# Screening of crystals of space group Im-3m for density

Which of 14 crystals of space group Im-3m has a density of 12.92 g/cm³, to within 0.40 g/cm³? To answer this, the density is calculated for individual candidates in turn, using PBE in VASP. For all candidates, the mean atomic mass is available in advance, as given in the following table.

```
candidate  mean atomic mass (u)
Ta4Br                       161
SrTe7                       123
HgSi4                        63
Ge3Se5                       77
Nb3B5                        42
BeS4                         27
Sc4Te                        61
Ga4P                         62
W6C                         159
Na6S                         24
Sn4S                        101
SiC4                         15
GaS3                         41
Ti4Ga                        52
```

Among crystals of space group Im-3m, a higher mean atomic mass has in earlier results mostly gone with a higher density. The choice of candidates is guided accordingly. The initial candidate is Ti4Ga, which gives 4.33 g/cm³. With the result too low, a candidate with a higher mean atomic mass is selected, namely Ta4Br at 161 u. It yields 12.84 g/cm³. This crystal matches the target of 12.92 g/cm³ within the tolerance. The search ends after two runs.